Question: which of 12 crystals that contain nitrogen reaches a band gap of 3.6 eV, within 0.1 eV? Candidates are taken one by one and calculated with WC in PySCF 2.15.1. Structural relaxation was done first, with PBEsol, and the calculations here were run on the resulting structures. Below, the candidates are listed with their known mean atomic masses.

| candidate | structure | mean atomic mass (u) |
|---|---|---|
| AlN | zinc blende | 20.49 |
| ZrHfCN | P4/mmm | 73.93 |
| B3As2N | Cmc2_1 | 32.71 |
| GaN | wurtzite | 41.87 |
| ScN | P6_3/mmc | 29.48 |
| YScN2 | P4/mmm | 40.47 |
| HfN | rock salt | 96.25 |
| Al2B2PN3 | P3m1 | 18.57 |
| AlN | rock salt | 20.49 |
| HfTaCN | P4/mmm | 96.36 |
| B6AsN5 | P31m | 17.48 |
| LaInN2 | P4/mmm | 70.44 |

To choose among the candidates, we use what earlier results show for crystals that contain nitrogen: a higher mean atomic mass mostly comes with a smaller band gap. Candidate 1 is Al2B2PN3. The calculation gives 0.8 eV. The value falls short, so the next choice is B6AsN5, with a lower mean atomic mass of 17.48 u. It comes out at 3.6 eV. The calculation for B6AsN5 gives 3.6 eV, which meets the target. This took two runs.